The strain normal to the plane of NaMnAs (P4/nmm) versus the biaxial strain in the (110) plane, and where it meets the target

The question is at which biaxial strain in the (110) plane the strain normal to the plane of NaMnAs (P4/nmm) reaches −0.52 %, within 0.10 %. I answered it with calculations using LDA in CP2K 2026.2. The available runs are at -2.4, -1.2, +1.2 and +2.4 %, and computing at any other setting was not possible.

I began at −1.2 % and got 0.61 %. Given that a crystal that is stretched in a plane usually gets thinner across it and that the result is too high, +1.2 % is next. That run returned −0.50 %. Close enough: the result is within tolerance, and two runs were needed in total.